## Biaxial strain in the (001) plane as a handle on the minimum direct gap of NaNbO3 (Pna2_1)

We look for the biaxial strain in the (001) plane at which NaNbO3 (Pna2_1) has a minimum direct gap of 2.719 eV, within 0.010 eV, using PBE in Quantum ESPRESSO. We took the structures as relaxed with LDA and did not relax them again. Only the settings -1.5, 0, +1.5 and +3 % are available for runs.

The search begins with a run at 0 %, which gives 2.760 eV. We are above the target and cannot yet tell which way to move, so we run at +1.5 %. The result is 2.722 eV. That meets the target: at +1.5 %, the result is 2.722 eV, after two runs in all.